This search looked for a crystal among 11 crystals of 5 elements with a Debye temperature of 749.3 K, within 9.0 K. The Debye temperature was computed one candidate at a time, with PET-MAD-S 1.6 in UPET. The following table lists the candidates with their mean atomic mass, which did not need to be calculated.

```
candidate	mean atomic mass (u)
Mg4Ga2Ag2Se3S5 (P1)	53.10
Sc2Al3GaIn2N8 (C2/m)	36.39
Ba2Cd2BiAsF2 (P2_1/m)	102.67
Al7Ga2InSb6As4 (Pm)	73.67
Si6Ge4SnPbC4 (Pm)	52.06
Ga2In2SbAsP2 (P1)	78.46
Ca6Ag6SbAsP4 (P-6)	67.13
AlIn3SbAsP2 (Ima2)	78.76
CdCu2SnSe2S2 (Amm2)	72.53
Ag10P2S8ICl3 (Cm)	67.93
Al2Ga3InAs4N2 (Cm)	58.80
```

For crystals of 5 elements, earlier results had shown that a higher mean atomic mass mostly went with a lower Debye temperature. The next candidate was chosen with this in mind.

First, CdCu2SnSe2S2 was calculated, giving a Debye temperature of 241.6 K.

To bring the value up, a candidate with a lower mean atomic mass was needed. The choice was Sc2Al3GaIn2N8, at 36.39 u, and its result was 743.8 K.

This was the crystal that was being looked for, so the search ended.